Using MACE-MPA-0 in MACE 0.3.16, we search for the share of Zr replaced by Hf that gives ZrH (P4_2/mmc) a distance to the site's neighbours of 2.0163 Å, within 0.0002 Å. At settings other than 0, 6.25, 12.5 and 25 %, no runs could be done.

The first run, at 0 %, gives 2.0459 Å.

With the first run at the limit of the range and its value too high, only the settings on the far side were left to try. 6.25 % came next and gave 2.0163 Å.

This meets the target within the tolerance, which ended the search.